Screening crystals that contain barium for a target maximum zone-centre phonon frequency without LO shift

This section searches 10 crystals that contain barium for a maximum zone-centre phonon frequency without LO shift of 362.4 cm⁻¹, with a tolerance of 30.0 cm⁻¹. The maximum zone-centre phonon frequency without LO shift is calculated for each candidate in turn, with PET-OMAD-S in UPET. For each candidate, the mean atomic mass is already known:

\begin{tabular}{lr}
\hline
candidate & mean atomic mass (u) \\
\hline
BaIn2 (P4/nmm) & 122 \\
BaSi2 (P4\_332) & 64 \\
Ba2LaTaO6 (R-3) & 69 \\
Ba2ZrTiO6 (Fm-3m) & 51 \\
BaTi2SnS6 (P4/mmm) & 54 \\
Ba2GaPO6 (Pmm2) & 47 \\
BaSe (rock salt) & 108 \\
BaO (rock salt) & 77 \\
BaSrHf2S6 (P-6m2) & 77 \\
BaAlGa (P-6m2) & 78 \\
\hline
\end{tabular}

The choice is guided by a trend seen in earlier results for crystals that contain barium: those with a higher mean atomic mass mostly show a lower maximum zone-centre phonon frequency without LO shift.

1. The first candidate is Ba2GaPO6, with a maximum zone-centre phonon frequency without LO shift of 943.5 cm⁻¹.
2. Too high, so BaSe is tried next, with a higher mean atomic mass of 108 u. Its result is 106.2 cm⁻¹.
3. Too low, so BaAlGa is tried next, with a lower mean atomic mass of 78 u. Its result is 260.2 cm⁻¹.
4. By a linear estimate from the last two results, the target lies near a mean atomic mass of 58 u. The closest remaining candidate is BaTi2SnS6 (54 u), which gives 404.3 cm⁻¹.
5. On a straight line through the two latest results, the target corresponds to a mean atomic mass near 61 u. Next is BaSi2, the closest of those left at 64 u. It gives 359.5 cm⁻¹.

This is the crystal the search was looking for, found after five runs.